Matching a wanted formation energy across crystals that contain selenium

Among 11 crystals that contain selenium, we look for one with a formation energy of −1.70 eV/atom, to within 0.05 eV/atom. Candidates are calculated one after another with LDA in CP2K. The following table gives the known mean atomic mass for every candidate.

```
candidate           mean atomic mass (u)
CuBiSe2 (R3m)                      107.6
Sc4Te3Se3 (P2/m)                    80.0
Zn3CdTe2Se2 (P3m1)                  90.2
Sc2Se3 (P-3m1)                      65.4
Sn4Se3S5 (Cm)                       72.7
SnSe2 (Pa-3)                        92.2
Cd2TeSe (I-42d)                    107.8
Ga4Se3S (Cm)                        68.5
TlSe (I4/mcm)                      141.7
Bi4Se5S (C2/m)                     126.3
Ga4Se3S (P3m1)                      68.5
```

Earlier results hold a useful trend for crystals that contain selenium. Their formation energies mostly rise with their mean atomic masses, so a higher mean atomic mass points to a higher formation energy, and this guides the choice. For the first candidate, Ga4Se3S (Cm), the result is −0.61 eV/atom. The value exceeds the target. A crystal with a lower mean atomic mass is next, Sc2Se3 with 65.4 u, and it gives −1.73 eV/atom. The match is within the tolerance, so the search over crystals is complete.